For MoH3F3 (R3m), we look for the pressure giving a mean nearest-neighbour distance of 1.766 Å, accepting results within 0.001 Å. The calculations use HSE06+D3 in VASP. The permitted settings are fixed at 0, 4, 8 and 12 GPa, and no other values can be requested.

At 4 GPa, the initial run yields 1.763 Å.

At this point the result is too low. It is known that pressure usually brings the atoms closer together, so the search moves to 0 GPa, obtaining 1.767 Å.

At 0 GPa the result, 1.767 Å, lies within tolerance of the target of 1.766 Å, and the search ends after two runs.